The aim here is to find at which pressure the longitudinal speed of sound of AlIr (CsCl type) comes to 5.359 km/s, within 0.020 km/s. I answer this with PBEsol calculations in Quantum ESPRESSO. Calculations can be carried out only at the following settings: 0, 2.5, 5 and 10 GPa.

The initial calculation at 0 GPa resulted in 5.278 km/s. My first run, at an end of the range of settings, fell short of the target. With every remaining setting on one side of it, I continued with 5 GPa and obtained 5.461 km/s. A linear estimate from the last two runs places the target near 2.2 GPa. I therefore ran at 2.5 GPa, the closest setting available, and obtained 5.371 km/s. The result agrees with the target within the tolerance, and the search was complete after three runs.